**Finding the biaxial strain in the (0001) plane that gives MoSeS (P-6m2) a chosen band gap**

We look for the biaxial strain in the (0001) plane at which the band gap of MoSeS (P-6m2) reaches 0.87 eV within 0.01 eV, and answer this with r2SCAN calculations in GPAW 26.7.0. The crystal structures come from an earlier relaxation with PBE+D3(BJ). Only the settings -2.4, -1.6, -0.8 and 0 % are open to calculation.

The first run, at 0 %, gives 0.70 eV. A first result below the target at the outermost setting leaves only one direction open. The search therefore turns to -1.6 % and finds 0.91 eV. The target falls between the results for -1.6 % and 0 %. We calculate at -0.8 %, which lies in that interval, and obtain 0.87 eV. This lies within the tolerance of the target, so the search ends.